The task was to find which of 9 films that contain selenium had an ionisation energy of 5.2 eV, within 0.1 eV. The ionisation energy was calculated with PBEsol in GPAW for one candidate at a time.

For each candidate, the mean nearest-neighbour distance was known from earlier calculations. The values were as follows.

```
candidate	crystal structure	film	mean nearest-neighbour distance (Å)
PdPtSe4(010)	P2_1/c	11.8 Å	2.39
ZnHgSeS(11-20)	P3m1	8.0 Å	2.38
Tl3AsSe3(11-20)	R3m	14.6 Å	2.68
SrSe(110)	rock salt	13.2 Å	3.03
BaTiSe3(11-20)	P3m1	4.5 Å	2.50
Nb2SeCO2(100)	P2_1	10.9 Å	2.02
Cd5HgTe3Se3(010)	Cm	20.0 Å	2.66
Ga2SeS(100)	Pmn2_1	7.5 Å	2.35
Zn2HgTe2Se(11-20)	P3m1	8.6 Å	2.55
```

Earlier results for films that contain selenium showed that those with a larger mean nearest-neighbour distance mostly had a lower ionisation energy, and this was used to guide the choice of candidates.

1. The first candidate was SrSe(110), with a calculated ionisation energy of 4.2 eV.
2. To bring the value up, a candidate with a smaller mean nearest-neighbour distance was needed. The choice was Cd5HgTe3Se3(010), at 2.66 Å, and its result was 5.3 eV.

This crystal was therefore the one sought, found after two runs.